# Dependence of the mean nearest-neighbour distance of AlGaAsP (R3m) on share of Ga replaced by In

Calculations with VASP 6.6.1 at the revPBE+D3(BJ) level are used to find the share of Ga replaced by In at which AlGaAsP (R3m) has a mean nearest-neighbour distance of 2.400 Å ± 0.002 Å. Runs exist for 0, 33.3, 66.7 and 100 % only. Other settings are not covered.

At 100 %, the first calculation yields 2.415 Å. After the first run, at a boundary setting, the value exceeded the target. The search continues on the one remaining side with 33.3 %, which yields 2.383 Å.

Fitting a straight line to the last two results puts the target near 69 %. The run at 66.7 %, the closest available setting, gives 2.399 Å. This value meets the target within the tolerance, and the search is finished after three runs.